# Searching crystals of space group P4/mmm that contain oxygen for a target effective electron mass

Target: an effective electron mass of 0.537 mₑ, within 0.009 mₑ. The candidates are 8 crystals of space group P4/mmm that contain oxygen. Their effective electron mass is calculated one by one with PBEsol in Quantum ESPRESSO 7.5. The crystal structures were relaxed beforehand with PBE. The minimum direct gap of every candidate is known from earlier calculations. It is listed below.

```
candidate  minimum direct gap (eV)
ZrPbSeO2                     1.076
Cs6IBrO2                     0.333
SrCaZr2O6                    3.573
LaYGa2O6                     3.067
LaTi2AuO6                    1.625
BaSrHf2O6                    3.930
Na6IBrO2                     1.854
K6IBrO2                      0.904
```

Earlier results cover crystals of space group P4/mmm that contain oxygen. In them, a larger effective electron mass usually accompanies a larger minimum direct gap. That trend guides which candidate comes next. The search starts with K6IBrO2. The result is 0.331 mₑ. That is too low. The next candidate has a larger minimum direct gap. It is LaYGa2O6, with a minimum direct gap of 3.067 eV. It gives 0.541 mₑ. This is the crystal sought. The search is complete.